### A search among aluminium vacancies for a given defect formation energy

The following question is considered: which of 14 aluminium vacancies has a defect formation energy of 6.899 eV, within 0.400 eV? The defect formation energy is obtained with SevenNet-0 in SevenNet, one candidate after another.

From earlier calculations, the outward shift of the neighbours is known for each of the candidates. The table below gives these values.

| candidate | crystal structure | defect | mean outward shift of neighbours (Å) |
|---|---|---|---|
| Al6Sb2As3P | Pmm2 | Al vacancy (site 1 of 6), cell of 23 atoms | −0.336 |
| Al4GeO8 | C2/m | Al vacancy (4-fold site), cell of 25 atoms | 0.206 |
| ZrHfAl4C5 | R3m | Al vacancy (site 2 of 4), cell of 32 atoms | 0.141 |
| Al2CO | P-6m2 | Al vacancy (next to 3 C and 2 O), cell of 31 atoms | 0.087 |
| Al2O3 | C2/m | Al vacancy (6-fold site), cell of 29 atoms | 0.262 |
| LaYAl2O6 | R32 | Al vacancy, cell of 39 atoms | 0.124 |
| AlF3 | Cmcm | Al vacancy (site 2 of 2), cell of 23 atoms | −0.012 |
| ScAl3C3 | P6_3/mmc | Al vacancy (3-fold site), cell of 41 atoms | 0.072 |
| AlInP2 | P-4m2 | Al vacancy, cell of 31 atoms | −0.257 |
| Y2ScAlN4 | R3m | Al vacancy, cell of 31 atoms | 0.163 |
| Al3In | I4/mmm | Al vacancy (site 1 of 2), cell of 35 atoms | −0.034 |
| Al4CoNi3 | Im-3m | Al vacancy, cell of 31 atoms | 0.036 |
| AlGa4As5 | I-4 | Al vacancy, cell of 39 atoms | −0.269 |
| GaAlP2 | P3m1 | Al vacancy, cell of 35 atoms | −0.272 |

In earlier results for aluminium vacancies, the defect formation energy mostly rises with the outward shift of the neighbours, a larger outward shift of the neighbours going with a higher defect formation energy. This trend guides the selection.

The calculation is first performed for the Al vacancy in AlGa4As5, yielding a defect formation energy of 2.272 eV.

To raise the result, a crystal with a larger outward shift of the neighbours is required, and the Al vacancy in AlF3, with −0.012 Å, is selected. It gives 3.436 eV.

This result is too low, so a crystal with a larger outward shift of the neighbours is taken next: the Al vacancy in Y2ScAlN4, with an outward shift of the neighbours of 0.163 Å. It gives 6.300 eV.

A straight line through the last two results places the target at an outward shift of the neighbours of about 0.200 Å. Of the candidates left, the Al vacancy in Al4GeO8 comes nearest, with 0.206 Å, and it gives 11.610 eV.

For a target of 6.899 eV, the results and the rule of the search point to an outward shift of the neighbours between 0.163 Å and 0.206 Å. None of the candidates not yet computed has an outward shift of the neighbours in this range, and the search was therefore concluded after four runs. The closest result was that of the Al vacancy in Y2ScAlN4, at 6.300 eV.